Finding the strain along [1-100] under uniaxial stress that gives Ga4Se3S (P3m1) a chosen band gap

The goal here is to find the strain along [1-100] under uniaxial stress at which Ga4Se3S (P3m1) has a band gap of 1.74 eV, within 0.02 eV. We answer this with HSE06@PBE, using GPAW. The crystal structures were relaxed beforehand with PBE+D3(BJ), a different method from the one used for these calculations. The runs can only be made at the following settings: -1, 0, +1 and +2 %.

The search begins with a run at 0 %, which gives 1.63 eV. The result lies too low. One point alone does not show the trend, so we add a run at +2 %, which yields 1.42 eV.

A straight line through the last two runs reaches the target at about -1.0 %. The nearest available setting is -1 %, which gives 1.73 eV. That is close enough to 1.74 eV, and no further runs are needed.